One by one, 10 films with (11-20) faces can be calculated with HSEsol in the unnamed code. The question is which of them has an ionisation energy of 5.957 eV, within 0.090 eV. All geometries had first been relaxed with PBE, a different method from the one used here.

The table shows the band gap for every candidate, taken from earlier calculations.

| candidate | crystal structure | film | band gap (eV) |
|---|---|---|---|
| SnPb4Te2Se3(11-20) | R3m | 8.9 Å | 1.43 |
| Ga3SbAs2(11-20) | P3m1 | 10.4 Å | 1.24 |
| CoAgO2(11-20) | P6_3/mmc | 7.2 Å | 1.89 |
| ZnAlInO4(11-20) | R3m | 6.6 Å | 3.18 |
| LiGaTe2(11-20) | – | 11 Å, Te at the surface | 1.35 |
| Li5Ga5Te8Se2(11-20) | – | 11 Å, Se at the surface | 1.43 |
| ZnHg2SeS2(11-20) | P3m1 | 8.3 Å | 1.73 |
| Si2GeSn(11-20) | P3m1 | 10.3 Å, H-capped | 1.59 |
| CsKPtBr3Cl3(11-20) | R3m | 15.0 Å | 2.76 |
| Si3Sn(11-20) | R3m | 12.2 Å, H-capped | 1.41 |

The search is guided by earlier results for films with (11-20) faces, in which a larger band gap usually came with a higher ionisation energy.

Calculated first, SnPb4Te2Se3(11-20) yields an ionisation energy of 5.091 eV.

Since the result is too low, the search turns to CoAgO2(11-20), whose band gap is larger at 1.89 eV. Its result is 5.947 eV.

This is the crystal the search was looking for, found after two runs.